At what thickness of a film with (11-20) faces does HfWN2 (P-6m2) reach a surface energy of 2.68 J/m², to within 0.01 J/m²? Calculations with PBEsol in VASP 6.6.1 can settle this. The choice is limited to 4.4, 5.8, 7.3 and 8.8 Å, so any answer has to be one of those.

A first calculation at 5.8 Å comes out at 2.71 J/m².

Too high, but a single run doesn't show the trend. A second run at 8.8 Å gives 2.65 J/m².

With the target bracketed by 5.8 Å and 8.8 Å, the next step is 7.3 Å, which gives 2.68 J/m².

The result is within the tolerance around the target, which ends the search after three runs.

For reference, here are all the runs described above, in the order they were made:

| thickness (Å) | surface energy (J/m²) |
|---|---|
| 5.8 | 2.71 |
| 8.8 | 2.65 |
| 7.3 | 2.68 |